Search over pressure for a target basal-plane Drude plasma energy of La (P6_3/mmc)

Target: a basal-plane Drude plasma energy of 3.797 eV for La (P6_3/mmc), within 0.004 eV. Parameter: pressure. Method: PBE in VASP 6.6.1. Calculations are available only at the following settings: 0, 0.5, 1 and 1.5 GPa.

At 0 GPa, the calculated value is 3.774 eV. Because the first run was made at an end setting and gave a value below the target, the search can continue on one side only. The next run uses 0.5 GPa and gives 3.787 eV. A straight line through the last two points meets the target at about 0.88 GPa, so the next run is at 1 GPa, the nearest available setting. It gives 3.800 eV. The result is within the tolerance, so no further runs are needed. Total: three runs.